The question for Zr3HfO8 (Pmm2) is which strain along [001] under uniaxial stress gives a band gap of 4.68 eV within 0.01 eV. Runs with r2SCAN in VASP settle it. The setting can take the values 0, +1, +2 and +3 %, and runs at intermediate settings are not possible.

A first run at +1 % yields 4.73 eV. Too high, but a single run does not tell us the direction. At +2 % the result is 4.75 eV. The last step went the wrong way, so the next run is at 0 %, on the other side. It gives 4.68 eV. The result is close enough to 4.68 eV, and no further runs are needed.